The task is to find, among 10 crystals that contain boron, a crystal whose effective electron mass is 0.973 mₑ to within 0.030 mₑ. Candidates are computed one by one with LDA in CP2K 2026.2. We take the structures as relaxed with rev-vdW-DF2, a separate method from the one behind the tabulated values.

Earlier calculations give the following values of band gap for the candidates.

```
candidate        band gap (eV)
AlB5P2N4 (Cm)              0.6
B2SbN3 (P-3m1)             0.4
YAlB2N4 (P3m1)             0.5
Al2GaBN4 (P3m1)            1.7
AlBCO (P3m1)               1.2
ScBN2 (P3m1)               2.2
Al3B5P8 (Pmm2)             0.6
InBN2 (Pmmn)               0.6
AlBN2 (Pmma)               2.4
In3B5N8 (Pmm2)             0.4
```

The choice is guided by what earlier results show for crystals that contain boron, namely that a larger band gap mostly comes with a larger effective electron mass.

1. The first candidate is B2SbN3, with an effective electron mass of 0.389 mₑ.
2. To bring the value up, we pick Al2GaBN4, whose band gap of 1.7 eV is larger. This yields 0.934 mₑ.
3. Too low. The next candidate, ScBN2, has a larger band gap (2.2 eV) and gives 0.993 mₑ.

So this crystal is the answer, matching 0.973 mₑ closely enough.